For GeSn (zinc blende), which thickness of a hydrogen-capped film with (110) faces gives a band gap of 0.551 eV within 0.050 eV? Calculations with PBE in GPAW 26.7.0 answer this. Results can be obtained only for 4.4, 6.6, 8.8 and 11 Å.

First run, at 6.6 Å: 0.860 eV. Too high. The direction is not yet known. A probe at 8.8 Å gives 0.579 eV. The target was 0.551 eV. This result is within the tolerance, so the search stops.